The question addressed here is which of 11 crystals that contain vanadium reaches an elastic constant C44 of 124.0 GPa, with a tolerance of 5.0 GPa. It is answered by calculating the elastic constant C44 with PET-OMat-S in UPET 0.3.1, candidate by candidate.

The table below shows the volume per atom of each candidate, as obtained in earlier calculations.

| candidate | structure | volume per atom (Å³) |
|---|---|---|
| VCo2Si | Heusler | 11.4 |
| Ti2Nb2VN5 | I4mm | 10.1 |
| V3As2Se3 | P-62m | 17.8 |
| Ba2VAsO6 | P4/mmm | 13.4 |
| VCo6Ge6 | P6/mmm | 12.9 |
| TiVPb2O6 | P4/mmm | 12.4 |
| Ba2VBiO6 | I4/m | 15.2 |
| TaV4N5 | P-6m2 | 9.1 |
| Ti2NbVCr2N6 | P-3m1 | 9.4 |
| VMoC | P3m1 | 11.8 |
| CsYV2O6 | P4/mmm | 12.3 |

The search is guided by earlier results for crystals that contain vanadium: in these, a larger volume per atom is mostly accompanied by a lower elastic constant C44. Calculated first, VCo6Ge6 gives an elastic constant C44 of 86.4 GPa. With the value too low, VCo2Si is chosen next for its smaller volume per atom of 11.4 Å³. The calculation returns 120.9 GPa. This lies within the tolerance around the target of 124.0 GPa, so this crystal is the one sought. The search required two runs.